The aim is to find which of 8 crystals that contain selenium has a mean nearest-neighbour distance of 3.3786 Å, to within 0.0300 Å. The mean nearest-neighbour distance is calculated with LAK in VASP 6.6.1, one candidate at a time.

The search is guided by the mean atomic mass, known for all candidates and given below.

```
candidate  structure  mean atomic mass (u)
CaSe       rock salt                  59.5
Mn2TeSe         P3m1                  79.1
SrSe       rock salt                  83.3
Li5TaSe5        C2/m                  55.5
BaSe       rock salt                 108.2
Be3CdSeS3       Amm2                  39.3
Al2CdSe4         I-4                  68.9
MgZnSe2         P3m1                  61.9
```

Earlier results for crystals that contain selenium show that those with a higher mean atomic mass mostly have a larger mean nearest-neighbour distance. This trend, which holds for crystals that contain selenium, guides the choice of candidates. The first candidate is Li5TaSe5, with a mean nearest-neighbour distance of 2.5926 Å. That falls short, so the next candidate is BaSe, with a higher mean atomic mass of 108.2 u. The calculation gives 3.3684 Å. This crystal matches the target within the tolerance and is the one sought.